**Screening crystals of space group Pm by formation energy**

This section looks for a formation energy of -0.77 eV/atom among 12 crystals of space group Pm, with a tolerance of 0.03 eV/atom. Calculations use PBE+D3(BJ) in GPAW and are done one by one. Earlier calculations provide the mean nearest-neighbour distance for all candidates. They are listed here.

\begin{tabular}{lr}
\hline
candidate & mean nearest-neighbour distance (Å) \\
\hline
W2Mo2Te3Se4S & 2.5431 \\
W2Sn2Se5S3 & 2.5044 \\
W3MoTe7Se & 2.7105 \\
W2Mo2Se5S3 & 2.4548 \\
HfWMo2Te8 & 2.7495 \\
ReW2MoSe8 & 2.5287 \\
Ti2IBr2Cl3 & 2.4865 \\
Nb2Pt2Se7S & 2.5005 \\
ScVAs2Br2 & 2.5061 \\
TiMoS4 & 2.3978 \\
Nb2W2TeSeS6 & 2.4532 \\
AlGa2In5Te3Se5 & 2.6185 \\
\hline
\end{tabular}

Among crystals of space group Pm, earlier results link a larger mean nearest-neighbour distance to a higher formation energy in most cases. We use this to choose. A first calculation on ReW2MoSe8 gives -0.45 eV/atom. This is too high. A crystal with a smaller mean nearest-neighbour distance is next: Nb2W2TeSeS6, with 2.4532 Å. It gives -0.92 eV/atom. Drawing a straight line through the last two results gives a mean nearest-neighbour distance near 2.4773 Å. Next is Ti2IBr2Cl3, with 2.4865 Å. It gives -1.53 eV/atom. This goes against the rule of thumb: Ti2IBr2Cl3 moved the value away from the target. So the mean nearest-neighbour distance alone does not decide it. We continue. To bring the value up, a crystal with a larger mean nearest-neighbour distance is chosen. This is ScVAs2Br2 (2.5061 Å), which gives -0.77 eV/atom. This is the crystal sought. The search ends after four runs.